We sought the biaxial strain in the (0001) plane at which the volume per atom of Si6Ge (R3m) reaches 20.71 Å³, within 0.05 Å³. The volume per atom was calculated with Tersoff in LAMMPS 22 Jul 2025. Only -1, 0, +1 and +2 % are available as settings for the runs.

The first run, at 0 %, gives 20.38 Å³.

The current result is too low. Because stretching a crystal usually gives it more volume, the search moved to +2 %, which gave 20.99 Å³.

The linear estimate is +1.1 %. The nearest setting we can use is +1 %. It gives 20.68 Å³.

The search stops here, since the result matches 20.71 Å³ within the tolerance.